Among 13 crystals of three elements, I looked for an effective hole mass of 0.91 mₑ to within 0.08 mₑ, calculating one candidate at a time with PBEsol in Quantum ESPRESSO 7.5.

I started from earlier calculations, which provide the band gap of every candidate, as listed below.

| candidate | structure | band gap (eV) |
|---|---|---|
| Cu8SeO3 | F-43m | 0.7 |
| ScCuS2 | P3m1 | 0.8 |
| Ba3SrCl8 | Pm-3m | 5.0 |
| Al2In5N7 | C2 | 0.5 |
| Sr2ZrO4 | I4/mmm | 3.2 |
| Ba2RuH6 | Fm-3m | 1.8 |
| AlGa5P6 | C222 | 1.5 |
| Li2CN2 | I4/mmm | 3.6 |
| La2TiO5 | Pnma | 3.4 |
| ZnCdTe2 | P3m1 | 0.7 |
| Rb3Sb2Cl9 | P321 | 2.3 |
| Al3P2N | I-4m2 | 0.8 |
| SrSiN2 | Cmce | 2.6 |

In earlier results for crystals of three elements, a larger band gap is mostly paired with a larger effective hole mass. I used that pattern to decide which candidate to try.

I started with Al3P2N, which gives 0.37 mₑ. The value is too low, so the next candidate has a larger band gap: AlGa5P6, at 1.5 eV, giving 0.23 mₑ. That step with AlGa5P6 took me further from the target, which shows that the band gap is not everything. The search goes on. Since the value is too low, I chose Rb3Sb2Cl9, with a band gap of 2.3 eV, which is larger. The result is 0.81 mₑ. By a straight line through the last two points, the target should lie at a band gap near 2.4 eV. I chose SrSiN2 (2.6 eV) and got 0.87 mₑ. This is the crystal I was looking for, and the search ends after four runs.